## Picking from crystals that contain aluminium a crystal with the right minimum direct gap

The question was which of 11 crystals that contain aluminium has a minimum direct gap of 5.93 eV, to within 0.10 eV. I calculated the minimum direct gap for one candidate at a time with RPBE in Quantum ESPRESSO 7.5. Bear in mind that the structures were relaxed with a different method, PBEsol, before these runs. We already have the mean atomic mass for all of them, as listed here.

```
candidate         mean atomic mass (u)
AlGa2P3 (I-4m2)                   43.2
Al2GaP3 (I-4m2)                   36.1
Al4SbAs2P (Pmm2)                  51.3
AlIn2Sb3 (P3m1)                  103.7
AlB3P4 (P-4m2)                    22.9
Al2SbAs (Pmn2_1)                  62.7
TaAlO4 (P-4m2)                    45.3
Al2GaSb3 (I-4m2)                  81.5
Al5As4P (R3m)                     46.6
Al2O3 (R-3)                       20.4
YScAlN3 (Imm2)                    33.8
```

I chose candidates with one trend in mind: in earlier results for crystals that contain aluminium, those with a higher mean atomic mass tend to have a smaller minimum direct gap.

1. The search began with AlIn2Sb3, giving 0.27 eV.
2. Since the result is below the target, I picked Al2O3, whose mean atomic mass is lower, at 20.4 u. It came out at 5.98 eV.

So the answer is Al2O3, at 5.98 eV, found in two runs.